How a crystal with a target density is picked out from crystals of space group P-6m2

The task is to find which of 13 crystals of space group P-6m2 has a density of 3.7 g/cm³, within 0.3 g/cm³. For this, the density of one candidate after another is calculated with PET-MAD-S 1.6, using UPET 0.3.1. Before the search is started, the mean atomic mass is known for every candidate, as shown below.

| candidate | mean atomic mass (u) |
|---|---|
| Ba2Ag2SeC | 97 |
| MgHfHg6 | 176 |
| CaAlSi | 32 |
| Zr4AlSiN2 | 56 |
| TaNb6P7 | 68 |
| Ba3SeS2 | 93 |
| SnPF | 56 |
| InCu3AuBi | 119 |
| LiScSe2 | 52 |
| KSn2AsBr2 | 85 |
| SnPbBi2 | 186 |
| Be3GaBi2P | 78 |
| TiNbAlC | 45 |

In earlier results for crystals of space group P-6m2, crystals with a higher mean atomic mass mostly showed a higher density. Candidates are therefore picked with this trend in mind.

A value of 2.4 g/cm³ is obtained for CaAlSi, the first candidate.

The result lies below the target. For this reason LiScSe2 is taken next, as its mean atomic mass is higher (52 u). A value of 3.6 g/cm³ is obtained.

Since the result is close enough to the target, 3.7 g/cm³, this crystal is taken as the answer.